We have 13 crystals of three elements and want one whose formation energy is −1.244 eV/atom, plus or minus 0.100 eV/atom. One candidate at a time, we calculate it with SevenNet-0 in SevenNet. Here's the mean atomic mass of each candidate, known before we start.

```
candidate         mean atomic mass (u)
LaAgTe2 (R-3m)                  125.50
Hf3Si3N8 (C2)                    52.27
ScTaO4 (P2_1)                    48.32
In2PN (P3m1)                     68.66
Ta4CoNi (P4/mmm)                140.24
TlCuSe2 (I-42d)                 106.47
NiCu2Pt (Cm)                     95.22
FeNi3B4 (Cm)                     34.40
Li5Br4F (I4/mmm)                 37.33
Al5Cu4Ag (Cm)                    49.70
HfSnO4 (C2/m)                    60.20
Hf3Ge3N8 (Cc)                    61.82
AlIn3N4 (Pm)                     53.43
```

The choice is guided by earlier results for crystals of three elements, in which a higher mean atomic mass mostly came with a higher formation energy.

For the first run we take Li5Br4F and get −1.747 eV/atom.

The value is below the target, so we move to Hf3Si3N8, with its higher mean atomic mass of 52.27 u. It gives −1.258 eV/atom.

Since the result is within the tolerance of the target value, this is the crystal we wanted.